# Which of the crystals of space group I-4m2 has the wanted band gap

Problem: which of 9 crystals of space group I-4m2 has a band gap of 3.123 eV, to within 0.100 eV? We calculate the band gap with SCAN in GPAW 26.7.0, one candidate at a time. The crystal structures had been relaxed with PBEsol before these calculations.

The table lists the mean atomic mass of the candidates, which is known in advance.

| candidate | mean atomic mass (u) |
|---|---|
| Ga2InP3 | 58 |
| TaAl2Ir | 107 |
| TaAl2Ni | 73 |
| Be2CdS3 | 38 |
| Zn2CdS3 | 57 |
| LuNbSi2O8 | 38 |
| Ga2InSb3 | 103 |
| Sc2GeTe2Se2 | 82 |
| Ga2InAs3 | 80 |

Among crystals of space group I-4m2, a higher mean atomic mass has so far mostly gone with a smaller band gap. This guides the choice of the next candidate.

Our first candidate, TaAl2Ni, gives 0.000 eV.

The result is below target, so Be2CdS3, with a lower mean atomic mass of 38 u, is next. It gives 3.160 eV.

So this is the crystal we were looking for.